### Solution sheet: strain along [010] under uniaxial stress and the mean nearest-neighbour distance of VPt (Pmma)

For VPt (Pmma), the mean nearest-neighbour distance should be 2.6635 Å, within 0.0009 Å. Which strain along [010] under uniaxial stress gives this? r2SCAN calculations in VASP are used to find out. The available settings are -1.6, -0.8, 0, +0.8 and +1.6 %, and no others.

First run: +1.6 %. Result: 2.6684 Å.

At this point the value is too high. The next setting follows from a known fact: stretching a crystal usually moves its atoms apart. So we take 0 %. This gives 2.6662 Å.

A linear estimate from the last two runs gives about -1.96 %. The closest setting we can use is -1.6 %. The result is 2.6402 Å.

The target is between the values at -1.6 % and 0 %. We try -0.8 % and get 2.6617 Å.

Settings -0.8 % and 0 % are neighbours. The target 2.6635 Å lies between their results. Neither result is close enough. -0.8 % comes closest, with 2.6617 Å. On a straight line between the two, the target is reached at about -0.48 %.